We looked for a crystal among 12 crystals that contain vanadium whose volume per atom is 14.753 Å³, within 0.300 Å³, calculating one candidate at a time using MACE-MPA-0 in MACE. For each candidate the mean atomic mass is already known. It is listed here.

| candidate | structure | mean atomic mass (u) |
|---|---|---|
| VFeB8 | P2/m | 19 |
| V4C | Pm-3m | 43 |
| HfV | CsCl type | 115 |
| VInO3 | R3c | 43 |
| ZrTiV2O8 | P1 | 31 |
| HfVSi4 | Amm2 | 57 |
| NbVO4 | Cmmm | 35 |
| VCr2AlSe6 | R3 | 66 |
| VO2 | Pnma | 28 |
| TiNbV2Si8 | Pmm2 | 39 |
| VSi | Cmmm | 40 |
| V6CoCu | P-6m2 | 54 |

Earlier results for crystals that contain vanadium show that those with a higher mean atomic mass mostly have a larger volume per atom. This guides the choice of the next candidate. Starting with VCr2AlSe6, the calculated volume per atom is 20.610 Å³. Since the value is too high, the next candidate should have a lower mean atomic mass. That is VFeB8, at 19 u, and it yields 7.449 Å³. The result lies below the target. We therefore moved to a higher mean atomic mass and tried V6CoCu (54 u), which gives 12.865 Å³. Drawing a straight line through the two most recent results gives a mean atomic mass of roughly 66 u. Among those left, HfVSi4 (57 u) is nearest, and its result is 14.611 Å³. That matches the target of 14.753 Å³, and the search ends with this crystal.